**Screening films with (100) faces for a target ionisation energy**

This search covers 11 films with (100) faces and targets an ionisation energy of 6.1 eV within 0.1 eV. The ionisation energy is calculated for each candidate in turn, with PBEsol in CP2K. Structural relaxation was done separately, with PBE.

For each candidate, the band gap is already known from earlier calculations:

```
candidate         crystal structure    film  band gap (eV)
LaCuSeO(100)                 P4/nmm   6.1 Å           1.02
Sr2TiSnO6(100)                 I4/m   8.5 Å           2.31
SiO2(100)                      P2_1   4.4 Å           5.31
Na3PSe4(100)                P-42_1c  11.1 Å           1.41
AlGa2Sb2As(100)                Imm2   8.6 Å           0.42
TeSe(100)                        C2  11.0 Å           0.63
ScAlO3(100)                    C2/m  10.6 Å           2.83
YNbO4(100)                     P2_1  15.6 Å           2.81
Al3Ga2As3P2(100)               Imm2   4.0 Å           1.89
Cs2Se3(100)                  Cmc2_1  16.2 Å           0.80
HfTiO4(100)                    C2/m  15.4 Å           2.23
```

For films with (100) faces, earlier results suggest that the ionisation energy is mostly higher where the band gap is larger, and the search follows this trend.

The first candidate is ScAlO3(100), with an ionisation energy of 7.4 eV. The value is above the target. The next candidate should have a smaller band gap. Na3PSe4(100) has 1.41 eV, and it gives 5.4 eV. A straight line through the last two results puts the target at a band gap of about 1.91 eV. The closest remaining candidate is Al3Ga2As3P2(100) (1.89 eV), which gives 5.8 eV. Drawing a straight line through the latest two results gives a band gap of about 2.25 eV. We calculate HfTiO4(100) (2.23 eV) and obtain 6.1 eV. This crystal is the one we were looking for, and the search ends here after four runs.